Sifting through crystals that contain tantalum in pursuit of a given mean nearest-neighbour distance

The task is to find, among 16 crystals that contain tantalum, one with a mean nearest-neighbour distance of 2.71 Å, give or take 0.03 Å. Candidates are calculated one by one with PBEsol in VASP.

The candidates and their known values of mean atomic mass are these:

```
candidate    structure  mean atomic mass (u)
TaNb3N4           Fmm2                 64.46
Ta5W              P2/m                181.43
TaAl3           P4/mmm                 65.47
Ta3NbGa4O16         C2                 48.78
TaAlO4          I4_1/a                 45.32
TiTa4VC4          C2/m                 87.07
TaGe2Sb            R3m                111.99
TaNi3            Fm-3m                 89.26
TiTaNb2N4         P3m1                 58.83
TaSiSnC           P3m1                 84.94
TaVC2           P4/mmm                 63.98
TaGeP2Cl          Ima2                 70.20
ZrTaC2           P-4m2                 74.05
TaV          CsCl type                115.95
Ta2WN3             P-6                 97.96
TiTaMo            Imma                108.26
```

Among crystals that contain tantalum, a higher mean atomic mass has usually gone hand in hand with a larger mean nearest-neighbour distance. That pattern steers the search.

1. The first candidate is Ta2WN3, with a mean nearest-neighbour distance of 2.07 Å.
2. Too low, so we turn to a higher mean atomic mass, choosing Ta5W (181.43 u), which gives 2.80 Å.
3. Since the value is above the target, a crystal with a lower mean atomic mass comes next. TaGe2Sb, whose mean atomic mass is 111.99 u, yields 2.63 Å.
4. The result falls short, pointing to a crystal with a higher mean atomic mass. We take TaV, at 115.95 u, and obtain 2.71 Å.

This is the crystal being sought, so the search ends here.